At which biaxial strain in the (11-20) plane does the density of BaSrO2 (R-3m) come to 5.64 g/cm³, within 0.01 g/cm³? The question was answered with PET-OMat-S calculations carried out in UPET 0.3.1. Runs are available at -3.6, -2.4, -1.2 and 0 % and at no other settings, which means the setting in question can only be one of these.

The first run, at -2.4 %, gives 5.56 g/cm³. It is known that stretching a crystal usually lowers its density. With the current value too low, this pointed the search toward -3.6 %, and the run there gave 5.64 g/cm³. This lies within the tolerance, so the search ends here after two runs.